Screening crystals that contain selenium for a given density

The task is to pick out, from 13 crystals that contain selenium, a crystal whose density is 4.4 g/cm³ within 0.2 g/cm³. Candidates are run one after another with PBE in VASP. The mean atomic mass of each candidate is already known:

| candidate | structure | mean atomic mass (u) |
|---|---|---|
| ScAsSe4 | P4/mmm | 72.6 |
| Be3TeSe2 | I4/mmm | 52.1 |
| SiSbSe | P6/mmm | 76.3 |
| ZnBe3Se4 | Cm | 51.0 |
| Sb2Se3 | P4/mbm | 96.1 |
| Nb2PdSe4 | P-1 | 86.9 |
| TeSe3 | I4/mmm | 91.1 |
| Nb2SnSe | P4/nmm | 95.9 |
| Ti4Se | F-43m | 54.1 |
| Nb2PdSe4 | Pmma | 86.9 |
| Sb2Se3 | R-3m | 96.1 |
| Mg5Se | P-3m1 | 33.4 |
| TiSeF2 | P4/mmm | 41.2 |

Past results for crystals that contain selenium: where the mean atomic mass is higher, the density is mostly higher too. Choosing candidates on that basis.

The first crystal calculated is Nb2PdSe4 (P-1), giving 7.1 g/cm³.

Result above target. Next candidate ZnBe3Se4, whose mean atomic mass of 51.0 u is lower. It gives 4.5 g/cm³.

ZnBe3Se4 meets the target with 4.5 g/cm³, after two runs.